### Setting the lattice parameter c of Li2PdO2 (Immm) by share of O replaced by N

For Li2PdO2 (Immm), the share of O replaced by N is varied until the lattice parameter c lies within 0.0030 Å of 9.3210 Å. The lattice parameter c at each setting is calculated with PBE in the unnamed code. Runs are available only at 0, 4.17, 6.25 and 10 %.

Run 1 at 0 %: 9.2654 Å. The starting run, at the edge of the range, returned a value below the target. This leaves settings on a single side. The run with 6.25 % follows and yields 9.2996 Å.

A straight line through the last two runs reaches the target at about 10.2 %. The nearest available setting, 10 %, gives 9.3199 Å. This is within the tolerance, and the search ends.